The aim is to find the share of Si replaced by Ge at which Si (diamond) has a longitudinal speed of sound of 5.42 km/s, within 0.20 km/s. The longitudinal speed of sound is calculated with PET-OMat-S in UPET. The settings at which a run can be performed are 0, 12.5, 50, 75 and 100 %, and no intermediate values are available.

The first run, at 50 %, gives 6.14 km/s. This is above the target. One run does not show which direction lowers the value, so a second run is made at 12.5 %. It gives 7.77 km/s. A straight line through the two latest results gives about 67 %. The nearest setting that can be used is 75 %. It gives 5.36 km/s. The target is met at 75 %, with 5.36 km/s, after three runs.